## Candidates among crystals that contain zirconium for a chosen formation energy

Among 13 crystals that contain zirconium, one with a formation energy of −0.8653 eV/atom (tolerance 0.0500 eV/atom) is sought. The formation energy is calculated candidate by candidate using PET-OMAD-S in UPET. For reference, the table below lists the volume per atom of every candidate from previous calculations.

| candidate | structure | volume per atom (Å³) |
|---|---|---|
| Zr4As4C | I4/mmm | 25.691 |
| Zr2Sb | I4/mmm | 21.910 |
| ZrSiTe | P4/nmm | 20.886 |
| Zr5HfN6 | P-6m2 | 11.668 |
| Zr4SiC | Imma | 19.583 |
| ZrHfTi2Nb2N6 | C2 | 10.514 |
| ZrHfCN | I-4m2 | 12.023 |
| Zr3CN2 | P-3m1 | 12.106 |
| ZrTiNb4N6 | C2 | 10.528 |
| ZrTa2Nb2N5 | I4/mmm | 10.745 |
| ZrCu2Sb2 | P-3m1 | 20.194 |
| Zr3Ti2VC6 | C2/m | 11.062 |
| Zr2Nb4C3 | P-3m1 | 14.685 |

Earlier results for crystals that contain zirconium show that those with a larger volume per atom mostly have a higher formation energy, which guides the choice of candidate. The first calculation, for Zr4As4C, gives a formation energy of −0.3934 eV/atom. Since this lies above the target, the next candidate is ZrSiTe, with a smaller volume per atom of 20.886 Å³. It gives −0.8807 eV/atom. The target is met by ZrSiTe, at −0.8807 eV/atom, after two runs.